Using GPAW with PBEsol, a series of runs is made to locate the pressure at which the density of NbRu (P4/mmm) matches 10.62 g/cm³ to within 0.04 g/cm³. The set of permitted settings is limited to 0, 5, 10, 15 and 20 GPa, and any run must use one of these.

Run one is made at 0 GPa and gives 10.44 g/cm³. The value so far is too low. Since pressure raises the density, the next setting lies on the side this indicates, and 10 GPa gives 10.82 g/cm³.

The last two points, joined by a straight line, meet the target at around 4.7 GPa. Taking the nearest available setting, 5 GPa, the result is 10.63 g/cm³. This is within tolerance of the target, so the search ends here.